CaZrSi2 (Amm2): density as controlled by biaxial strain in the (001) plane

The question addressed here is what biaxial strain in the (001) plane gives CaZrSi2 (Amm2) a density of 3.935 g/cm³, to within 0.009 g/cm³. Each step is a calculation with PBEsol, carried out in the unnamed code. The available settings are limited to -1, 0, +1 and +2 %.

The search begins at 0 %, which yields 3.997 g/cm³. The value so far is too high. Since stretching a crystal usually lowers its density, the next run used +1 %, which gave 3.938 g/cm³. This is within the tolerance of the target, so the search ends here.